The pressure at which CoNiRu2Si8 (P2/m) attains a given lattice parameter b

The task is to find the pressure that brings the lattice parameter b of CoNiRu2Si8 (P2/m) to 3.864 Å, within 0.003 Å, with PET-OMat-S calculations in UPET. No settings other than 0, 1.5, 3 and 6 GPa were accessible to the calculations.

A first calculation at 1.5 GPa gives 3.851 Å. The value so far is too low. Since pressure usually shortens the lattice parameters, the next setting is 0 GPa, which gives 3.866 Å. The search thus ends after two runs, the target of 3.864 Å being met within the tolerance. By interpolation between the runs, the setting for exactly 3.864 Å is about 0.20 GPa.